### Crystals with the rock-salt structure screened for a given Drude plasma energy

The question is which of 12 crystals with the rock-salt structure has a Drude plasma energy of 7.158 eV, within 0.200 eV. The Drude plasma energy is calculated for one candidate at a time with LDA in VASP 6.6.1. For reference, Fermi velocity is listed below for all candidates, taken from calculations made earlier.

```
candidate,mean Fermi velocity (×10⁵ m/s)
LaTe,6.5
LaSe,6.9
HfN,11.2
TiC,5.5
LuS,9.9
HfC,5.9
ScSe,6.8
TiSi,3.6
ZrB,6.5
ScS,7.7
YS,9.2
ZrC,5.6
```

The candidates were chosen with the help of a trend seen in earlier results for crystals with the rock-salt structure: where the Fermi velocity is higher, the Drude plasma energy is mostly higher as well.

ScS is calculated first, and its Drude plasma energy comes out as 6.886 eV. With the result below the target, YS is calculated next, as its Fermi velocity of 9.2 ×10⁵ m/s is higher. This yields 7.085 eV. With this, the sought crystal is found, and no further candidates were calculated.